To locate the biaxial strain in the (0001) plane giving a volume per atom of 17.55 Å³ (within 0.04 Å³) for YAgO2 (P6_3/mmc), a series of optB88-vdW calculations was run in SIESTA. The grid of settings comprised 0, +1.2, +2.4 and +3.6 % only.

At 0 %, the initial calculation yielded 16.74 Å³. Because stretching a crystal usually gives it more volume, and the result up to that point was too low, +1.2 % was chosen next. It gave 17.02 Å³.

A linear estimate from the last two runs placed the target near +3.5 %, so the next run was made at +3.6 %, the closest available setting. It gave 17.58 Å³. The value was within the tolerance, and the search was complete after three runs.